Finding the biaxial strain in the (0001) plane at which CoRh (R-3m) reaches a given maximum atomic spin moment

Question: which biaxial strain in the (0001) plane gives CoRh (R-3m) a maximum atomic spin moment of 1.86 μB, to within 0.01 μB? Runs with VASP at the PBE level settle it. No setting other than -3, -1.5, 0, +1.5 and +3 % can be run.

First result: 1.80 μB, at −3 %. With the first run at an extreme setting and its value too low, the search can only continue to one side. 0 % gives 1.87 μB. That is within tolerance, so no further run is needed. The search took two runs.